Which of these 9 crystals of space group Pm has an effective hole mass of 0.24 mₑ, within 0.04 mₑ? We calculate the effective hole mass for one candidate at a time, using LDA in GPAW 26.7.0. A different method, r2SCAN+D3(BJ), was used earlier to relax the crystal structures.

From earlier calculations we already know the minimum direct gap of each candidate. Here they are:

| candidate | minimum direct gap (eV) |
|---|---|
| ZrSeS2 | 0.78 |
| GaIn3Se3S | 0.35 |
| W2Mo2TeSe7 | 1.11 |
| Sb4Se3S3 | 0.91 |
| ZrHfSn2S8 | 1.14 |
| WMoTeS3 | 1.49 |
| Mo2TeSe2S | 0.96 |
| In4TeSeS2 | 0.38 |
| GaIn3S4 | 0.68 |

For crystals of space group Pm, a larger minimum direct gap mostly goes with a larger effective hole mass, as earlier results show. That helps us decide which candidate to try.

We start with ZrHfSn2S8. Its effective hole mass comes out as 0.70 mₑ.

Too high. So we look for a smaller minimum direct gap and choose GaIn3S4, at 0.68 eV. Its result is 0.26 mₑ.

So this is the crystal we were looking for, and the search stops here after two runs.